We want to find the pressure that brings the change in volume per atom of SrCaZr2O6 (P4/mmm) to −8.28 %, with a tolerance of 0.30 %, using rigid-ion Morse calculations in LAMMPS. Only the settings 5, 10, 15 and 20 GPa are open to calculation, so the search proceeds over this list alone.

Starting at 15 GPa, we find −6.60 %. That lies too high, but with only one result we cannot yet tell which way to move. A second run at 20 GPa gives −8.31 %. That is close enough to −8.28 % to meet the tolerance, and the search is therefore finished. To hit −8.28 % exactly, interpolation between the runs suggests a setting of about 19.91 GPa.